The aim here is a shortest interatomic distance of 2.337 Å for Si (diamond), accurate to 0.002 Å, and the setting to vary is the uniaxial strain along z. All runs use PBEsol in the unnamed code. The calculations are limited to a fixed set of settings, namely -2.5, -2, -1, 0, +2.5 and +3 %, and no values in between are available.

A first run at 0 % yields 2.353 Å. The value so far is too high. Since stretching a crystal usually moves its atoms apart, the next setting should lie on the side this indicates, and so we take -2.5 %, which gives 2.333 Å.

A linear estimate from the last two runs puts the target at roughly -2.00 %. The nearest setting is -2 %, which gives 2.337 Å. With this the target of 2.337 Å is reached within the tolerance, and the search ends after three runs.